Calculations with SevenNet-l3i5+D3(BJ) in SevenNet 0.13.0 are used to identify which of 10 crystals of space group R32 that contain oxygen reaches a mean nearest-neighbour distance of 1.999 Å, within 0.020 Å. The candidates are treated one at a time. As a guide, the following table gives the mean atomic mass of each crystal, already known.

| candidate | mean atomic mass (u) |
|---|---|
| YInO3 | 50.34 |
| LaLuAl2O6 | 46.38 |
| LaScAl2O6 | 33.38 |
| KBe2BO3F2 | 17.10 |
| CO2 | 14.67 |
| SrZrAl2O6 | 32.88 |
| YGaO3 | 41.33 |
| TiO2 | 26.62 |
| SrAl2SnO6 | 35.63 |
| AlGaO3 | 28.94 |

Among crystals of space group R32 that contain oxygen, previous calculations indicate that a higher mean atomic mass usually goes with a larger mean nearest-neighbour distance. This trend informs which candidate to examine next.

For TiO2, the first crystal examined, the result is 1.824 Å. Too low, then. Moving to a higher mean atomic mass leads to SrAl2SnO6 (35.63 u), for which the calculation returns 1.969 Å. The target should lie near a mean atomic mass of 37.49 u, by a straight line through the last two results. YGaO3 has 41.33 u, the nearest value left. The calculation gives 2.077 Å. The search ends without a candidate to propose. Its guiding rule and the values computed so far narrow the mean atomic mass of the desired crystal to the range from 35.63 u to 41.33 u, and no candidate left untried falls inside it. Of the crystals examined, SrAl2SnO6 came closest, at 1.969 Å.